This search finds the strain along [100] under uniaxial stress that brings the band gap of In5As4P (I-4) to 0.23 eV, with a tolerance of 0.01 eV. All runs were done with SCAN in VASP. Keep in mind that the geometries come from an earlier relaxation with LDA. Keep in mind that the calculations are available at -3, -2, -1 and 0 % and at no other settings.

Run 1 is at 0 % and yields 0.30 eV.

Starting from an extreme setting, the first result was too high. Settings on that side are exhausted by definition, so we move inward to -2 %. The result there is 0.23 eV.

That result is close enough to the target, and the search ends.